Searching crystals that contain silicon for a given mean nearest-neighbour distance

Among 10 crystals that contain silicon, the goal is a mean nearest-neighbour distance of 2.887 Å, within 0.050 Å. Candidates are calculated individually with r2SCAN using VASP.

Here is the mean atomic mass of every candidate, which is already available.

```json
[
  {"candidate": "Zr2SiGe3", "structure": "C2", "mean atomic mass (u)": 71},
  {"candidate": "Ti2SiGe", "structure": "Pmma", "mean atomic mass (u)": 49},
  {"candidate": "ZrTiSi2N4O2", "structure": "P1", "mean atomic mass (u)": 28},
  {"candidate": "TaW3Si8", "structure": "Immm", "mean atomic mass (u)": 80},
  {"candidate": "TiTaSi2", "structure": "Pmc2_1", "mean atomic mass (u)": 71},
  {"candidate": "BaAlSi", "structure": "P-6m2", "mean atomic mass (u)": 64},
  {"candidate": "SiCN2", "structure": "Pmn2_1", "mean atomic mass (u)": 17},
  {"candidate": "SiSnPb2Sb4", "structure": "I-4", "mean atomic mass (u)": 131},
  {"candidate": "Ru2Si", "structure": "Pnma", "mean atomic mass (u)": 77},
  {"candidate": "V4W4Si3Sn", "structure": "P-43m", "mean atomic mass (u)": 95}
]
```

In crystals that contain silicon, the mean atomic mass and mean nearest-neighbour distance have tended to move together in earlier results: a higher mean atomic mass mostly means a larger mean nearest-neighbour distance. That guides the search.

1. The first candidate, TaW3Si8, gives 2.621 Å.
2. That is too low, so the next candidate should have a higher mean atomic mass: V4W4Si3Sn, with 95 u. It gives 2.553 Å.
3. Against the trend, V4W4Si3Sn ends up further from the target. That means the mean atomic mass does not account for everything. Since the result is too low, I moved to a crystal with a higher mean atomic mass, namely SiSnPb2Sb4 (131 u), which gives 2.927 Å.

So this is the one, and the search ends after three runs.